Searching crystals of three elements for a target band gap

The question is which of 16 crystals of three elements has a band gap of 4.3 eV. A tolerance of 0.2 eV is allowed. Each candidate is calculated one at a time with HSE06 in VASP. The structures used here come from a relaxation with r2SCAN.

The table below lists the known mean atomic mass of each candidate.

| candidate | structure | mean atomic mass (u) |
|---|---|---|
| SrZrO3 | I4/mcm | 45.4 |
| GeSn3Se4 | P4/mmm | 93.1 |
| YScO3 | R-3c | 36.4 |
| LiGaS2 | I-42d | 35.2 |
| BaRh2B2 | I4/mmm | 73.0 |
| LaLuS3 | Pnma | 82.0 |
| CdZnS2 | P-4m2 | 60.5 |
| ZnGeN2 | Pna2_1 | 41.5 |
| Cs3AuGe4 | Pmmn | 110.8 |
| MoTe3O12 | P4/mmm | 41.9 |
| CuSi2N3 | Cmc2_1 | 27.0 |
| YIn3N4 | Pm-3m | 61.2 |
| HfTiO4 | Pc | 48.4 |
| In2BP3 | P3m1 | 55.6 |
| KZnF3 | cubic perovskite | 32.3 |
| Sr2PbO4 | I4/mmm | 63.8 |

We limit the rule to crystals of three elements. For these, earlier results show that a higher mean atomic mass mostly means a smaller band gap. The next candidate is chosen accordingly.

We start with YIn3N4. The result is 0.5 eV.

Too low. The next candidate needs a lower mean atomic mass. We take CuSi2N3, at 27.0 u. The result is 4.2 eV.

This matches the target of 4.3 eV. The crystal sought is found after two runs.